Calculations with PBEsol (Quantum ESPRESSO) are used to find the pressure that brings the transverse speed of sound of ZrB2 (P6/mmm) to 6.29 km/s, within 0.01 km/s. Calculations are available only at the following settings: 0, 2.5, 5, 7.5 and 10 GPa.

An initial run at 0 GPa gives 6.26 km/s. With the first result, obtained at the end of the range, lying below the target, the remaining candidates all lie on one side. 5 GPa follows and yields 6.35 km/s. A linear fit to the two most recent results places the target near 1.7 GPa. At 2.5 GPa, the nearest setting available, the result is 6.31 km/s. The search ends without a match. Adjacent settings 0 GPa and 2.5 GPa bracket the target of 6.29 km/s, yet both results fall outside the tolerance. The nearest result is 6.31 km/s, from 2.5 GPa, and a straight line between the two reaches the target near 1.5 GPa.